Finding the biaxial strain in the (001) plane that gives ZnSnAs2 (I-42d) the mean nearest-neighbour distance I want

Which biaxial strain in the (001) plane brings the mean nearest-neighbour distance of ZnSnAs2 (I-42d) to 2.515 Å, within 0.001 Å, can be answered with r2SCAN calculations in the unnamed code, and that is what was done here. The calculations can only be done at -1, -0.5, 0, +0.5 and +1 %, not at values in between.

The search begins at 0 %, which gives 2.505 Å. The value so far is too low, and since stretching a crystal usually moves its atoms apart, the next setting to try is +0.5 %, which gives 2.510 Å. From a straight line through the last two runs, the target should be met at around +1.00 %. The closest setting is +1 %, and it gives 2.515 Å. That meets the target within the tolerance, so we can stop here.

For reference, here are all the runs described above, in the order I made them:

| strain (%) | mean nearest-neighbour distance (Å) |
|---|---|
| 0 | 2.505 |
| 0.5 | 2.510 |
| 1 | 2.515 |